# Searching films with (11-20) faces for a target ionisation energy

There are 10 films with (11-20) faces to choose from. We want one with an ionisation energy of 5.131 eV, give or take 0.080 eV. We calculate one candidate at a time with SCAN in VASP. Before these calculations, the structures had been relaxed with a different method, r2SCAN.

Below is the band gap of each candidate. These numbers are from earlier calculations.

```json
[
  {"candidate": "HgSe(11-20)", "crystal structure": "wurtzite", "film": "8.9 Å", "band gap (eV)": 0.972},
  {"candidate": "Ge(11-20)", "crystal structure": "P6_3/mmc", "film": "6.0 Å, H-capped", "band gap (eV)": 2.171},
  {"candidate": "MgZn2Te3(11-20)", "crystal structure": "P3m1", "film": "8.7 Å", "band gap (eV)": 2.378},
  {"candidate": "MgPbSe2(11-20)", "crystal structure": "R-3m", "film": "8.1 Å", "band gap (eV)": 2.029},
  {"candidate": "CsCrS2(11-20)", "crystal structure": "R-3m", "film": "7.3 Å", "band gap (eV)": 0.874},
  {"candidate": "ZnHgTeSe(11-20)", "crystal structure": "P3m1", "film": "8.6 Å", "band gap (eV)": 1.276},
  {"candidate": "Si4GeSn(11-20)", "crystal structure": "P3m1", "film": "4.0 Å, H-capped", "band gap (eV)": 2.266},
  {"candidate": "Na2PtC2(11-20)", "crystal structure": "P-3m1", "film": "9.1 Å", "band gap (eV)": 0.258},
  {"candidate": "CdPb4Te4S(11-20)", "crystal structure": "R3m", "film": "4.4 Å", "band gap (eV)": 1.368},
  {"candidate": "MgZnO2(11-20)", "crystal structure": "P3m1", "film": "9.8 Å", "band gap (eV)": 2.529}
]
```

I used a trend from earlier results for films with (11-20) faces. In these, a larger band gap mostly comes with a higher ionisation energy.

The search begins with Si4GeSn(11-20). Its ionisation energy is 5.228 eV.

Since the result is too high, we look for a smaller band gap. Ge(11-20) has 2.171 eV. Its result is 5.085 eV.

This result is within the tolerance, so the search is over. This is the crystal we wanted.